This search targets a minimum direct gap of 2.439 eV, within 0.100 eV, among 8 crystals of space group R3. Each candidate is calculated separately with r2SCAN in the unnamed code. Known values of mean atomic mass for the candidates are as follows.

| candidate | mean atomic mass (u) |
|---|---|
| In6BSb7 | 110.86 |
| GaIn6P7 | 69.68 |
| Na2TaNbO6 | 41.58 |
| Li2TaNbO6 | 38.37 |
| TaNbH2O6 | 37.19 |
| GaIn6As7 | 91.65 |
| AlIn6Sb7 | 112.02 |
| TaNbAg2O6 | 58.56 |

Prior data on crystals of space group R3 link a higher mean atomic mass with a smaller minimum direct gap in most cases. This relation directs the search. First, AlIn6Sb7 is calculated, yielding 0.304 eV. This is too low, so a crystal with a lower mean atomic mass follows: GaIn6P7, with 69.68 u. It gives 1.164 eV. The result falls short of the target. We turn to Li2TaNbO6, whose mean atomic mass is lower at 38.37 u, and obtain 4.111 eV. Drawing a straight line through the last two results suggests a mean atomic mass near 56.13 u. The nearest remaining candidate is TaNbAg2O6 (58.56 u), giving 2.392 eV. After four runs, this crystal is identified as the one sought.